Search over share of Hf replaced by Zr for a target volume per atom of HfO2 (P2_1/c)

The question here is at which share of Hf replaced by Zr the volume per atom of HfO2 (P2_1/c) comes within 0.010 Å³ of 11.670 Å³. I answered it with r2SCAN calculations in the unnamed plane-wave code. Calculations are possible at 0, 25, 50 and 75 % only, and at no other setting.

At 75 %, the first run gives 11.735 Å³. The first run was at an extreme setting and gave a value that was too high. Only settings on one side of it remain, so I continued with 25 %, which gives 11.600 Å³. A straight line through the last two runs reaches the target at about 51 %. The nearest setting available is 50 %, which gives 11.667 Å³. The result meets the target of 11.670 Å³ within the tolerance, so the search ends after three runs.

The following table repeats each run described above, in the sequence in which it was made.

| share replaced (%) | volume per atom (Å³) |
|---|---|
| 75 | 11.735 |
| 25 | 11.600 |
| 50 | 11.667 |